# Memo: strain along [001] under uniaxial stress needed to reach a target volume per atom for W5Mo3N8 (C2/m)

The task is to locate the strain along [001] under uniaxial stress at which W5Mo3N8 (C2/m) reaches a volume per atom of 10.07 Å³, with a tolerance of 0.01 Å³. Calculations were done with PBE in VASP 6.6.1. Runs are available only at -2.4, -1.2, 0, +1.2 and +2.4 %.

Run 1 was made at +2.4 % and gave 10.31 Å³. At this stage the value is too high. Given that stretching a crystal usually gives it more volume, +1.2 % is the setting to try. It returns 10.24 Å³. On a linear estimate the target lies at about -1.7 %. Running at the nearest available setting, -1.2 %, yields 10.13 Å³. Drawing a straight line through the last two results puts the target near -2.5 %. At -2.4 %, the nearest setting available, the result is 10.08 Å³. This lies within tolerance of the target of 10.07 Å³, and the search ends after four runs.